**A target band gap among films with (11-20) faces that contain oxygen**

One of 11 films with (11-20) faces that contain oxygen is to be found whose band gap is 2.332 eV, to within 0.100 eV. r2SCAN calculations in VASP 6.6.1 treat one candidate at a time. Earlier calculations give the mean nearest-neighbour distance of each candidate:

| candidate | crystal structure | film | mean nearest-neighbour distance (Å) |
|---|---|---|---|
| LiNbO3(11-20) | R3c | 7.7 Å | 1.8756 |
| KBrO3(11-20) | R3m | 5.9 Å | 1.8797 |
| MgSiO3(11-20) | R3c | 7.3 Å | 1.7225 |
| GaInO3(11-20) | R3c | 10.5 Å | 1.9402 |
| BaSrO2(11-20) | P-6m2 | 7.3 Å | 2.4439 |
| Al2O3(11-20) | R3m | 7.5 Å | 1.7879 |
| MgO(11-20) | wurtzite | 5.0 Å | 1.9167 |
| AlInO3(11-20) | R3m | 11.4 Å | 1.8946 |
| Al2CO(11-20) | P-6m2 | 6.9 Å | 1.9167 |
| LaCuO2(11-20) | R-3m | 7.6 Å | 1.9212 |
| YAlO3(11-20) | R-3c | 10.6 Å | 1.9318 |

Earlier results for films with (11-20) faces that contain oxygen show that those with a larger mean nearest-neighbour distance mostly have a smaller band gap. This guides the choice.

1. For MgO(11-20), the first candidate, the band gap is 3.375 eV.
2. The result is above the target. A larger mean nearest-neighbour distance is needed, so GaInO3(11-20) (1.9402 Å) comes next and gives 1.942 eV.
3. The result is below the target. A smaller mean nearest-neighbour distance is needed, so LaCuO2(11-20) (1.9212 Å) comes next and gives 2.352 eV.

This matches the target of 2.332 eV, so this crystal is the one sought. The search ends after three runs.